**Selecting from crystals that contain zinc by their formation energy**

Among 11 crystals that contain zinc, which one reaches a formation energy of −0.84 eV/atom within 0.04 eV/atom? The formation energy is calculated for a single candidate at a time, using r2SCAN in GPAW 26.7.0. The following table summarises what earlier calculations tell us about the mean nearest-neighbour distance of each candidate.

```
candidate,mean nearest-neighbour distance (Å)
Zn3PbSe2S2 (Cmm2),2.43
LiZnGa2 (P2/m),2.67
LaZn2 (P6/mmm),2.85
ZnSiO3 (R-3c),1.69
ZnTe (P6_3mc),2.64
ScZn (CsCl type),2.89
ZnGeO2 (Cmmm),1.96
MgZn2Hg2S5 (Imm2),2.39
ZnCd2HgTe4 (P3m1),2.76
ZnS (P4_2/mnm),2.30
LiZnH2 (P4/mmm),1.91
```

For crystals that contain zinc, earlier results suggest that the formation energy is mostly higher where the mean nearest-neighbour distance is larger. We let this guide the search. We start with ZnTe, which gives −0.57 eV/atom. The result is above the target, so we pick a crystal with a smaller mean nearest-neighbour distance. Zn3PbSe2S2, at 2.43 Å, gives −0.72 eV/atom. A straight line through the last two results puts the target at a mean nearest-neighbour distance of about 2.26 Å. Of the candidates left, ZnS comes nearest (2.30 Å), and it gives −0.96 eV/atom. Drawing a straight line through the last two points, we expect the target at a mean nearest-neighbour distance of roughly 2.37 Å. MgZn2Hg2S5, with 2.39 Å, is nearest among those left. Its result is −0.83 eV/atom. With this result inside the tolerance, the search has found its crystal after four runs.